## Screening phosphorus-doped crystals for a chosen change in volume per atom

Using CHGNet 0.3.0 in the chgnet package, we calculate the change in volume per atom of 13 phosphorus-doped crystals one at a time until we find one that reaches 3.87 % within 0.20 %. Earlier calculations provide the distance to the site's neighbours for each of the candidates, and we collect these values in the table that follows.

```json
[
  {"candidate": "AlAs", "crystal structure": "zinc blende", "defect": "P-doped, cell of 54 atoms", "mean distance to neighbours (Å)": 2.421},
  {"candidate": "Li2CN2", "crystal structure": "I4/mmm", "defect": "P-doped, cell of 45 atoms", "mean distance to neighbours (Å)": 1.616},
  {"candidate": "ScGa5N6", "crystal structure": "R3", "defect": "P-doped, cell of 24 atoms", "mean distance to neighbours (Å)": 2.305},
  {"candidate": "AlGa2N3", "crystal structure": "P3m1", "defect": "P-doped, cell of 48 atoms", "mean distance to neighbours (Å)": 2.230},
  {"candidate": "CdTe", "crystal structure": "wurtzite", "defect": "P-doped, cell of 36 atoms", "mean distance to neighbours (Å)": 2.544},
  {"candidate": "Si7Sn", "crystal structure": "P-4m2", "defect": "P-doped, cell of 32 atoms", "mean distance to neighbours (Å)": 2.363},
  {"candidate": "Cd2Hg3Te3Se2", "crystal structure": "Cm", "defect": "P-doped, cell of 30 atoms", "mean distance to neighbours (Å)": 2.525},
  {"candidate": "Ga2O3", "crystal structure": "C2/m", "defect": "P-doped, cell of 40 atoms", "mean distance to neighbours (Å)": 1.999},
  {"candidate": "GaN", "crystal structure": "wurtzite", "defect": "P-doped, cell of 36 atoms", "mean distance to neighbours (Å)": 2.262},
  {"candidate": "Si2N2O", "crystal structure": "Cmc2_1", "defect": "P-doped, cell of 30 atoms", "mean distance to neighbours (Å)": 2.125},
  {"candidate": "SiC", "crystal structure": "P6_3mc", "defect": "P-doped, cell of 48 atoms", "mean distance to neighbours (Å)": 2.158},
  {"candidate": "ZnS", "crystal structure": "P6_3mc", "defect": "P-doped, cell of 32 atoms", "mean distance to neighbours (Å)": 2.303},
  {"candidate": "ZrO2", "crystal structure": "P2_1/c", "defect": "P-doped, cell of 24 atoms", "mean distance to neighbours (Å)": 2.530}
]
```

Since earlier results for phosphorus-doped crystals mostly pair a larger distance to the site's neighbours with a smaller change in volume per atom, we can use the distance to the site's neighbours to steer the search among these candidates. We start with P-doped Si7Sn, whose change in volume per atom comes out as -0.44 %. As the last result is too low, we pick P-doped Ga2O3, whose distance to the site's neighbours of 1.999 Å is smaller, and find 1.06 %. Since the value is too low, the search turns to a smaller distance to the site's neighbours, choosing P-doped Li2CN2 (1.616 Å). It gives 3.96 %. The result lies close enough to the target of 3.87 %, and this crystal is therefore the one sought.